## Selecting a crystal from crystals that contain lanthanum by its volume per atom

Among 12 crystals that contain lanthanum, a crystal with a volume per atom of 19.574 Å³ is sought, with a tolerance of 0.500 Å³. Each candidate is calculated in turn, using r2SCAN in VASP. The following table lists the mean atomic mass, which is known for every candidate.

```
candidate	mean atomic mass (u)
LaCoGe2 (Cmcm)	85.78
LaLuAl2O6 (P-3m1)	46.38
NaLaHf2O6 (Fm-3m)	61.49
LaTiAlPbO6 (P4_2/mmc)	51.70
NaLaHf2O6 (Imm2)	61.49
LaSO (Cmce)	62.32
LaGe2 (P6/mmm)	94.72
LaNi4Pd (Cmmm)	80.02
La2SbO2 (I4/mmm)	86.32
LaSc2AlO6 (P-3m1)	35.18
Cs3LaBr6 (Fm-3m)	101.71
La4Ni3O8 (I4/mmm)	57.31
```

For crystals that contain lanthanum, earlier results link mean atomic mass and volume per atom. Those with a higher mean atomic mass mostly have a larger volume per atom. This relation guides the choice.

LaGe2 is calculated first. The result is 24.153 Å³.

The result is above the target. The next candidate, LaCoGe2, has a lower mean atomic mass of 85.78 u and gives 19.157 Å³.

The target was 19.574 Å³, and this result lies within the tolerance. This crystal is therefore the one that was sought.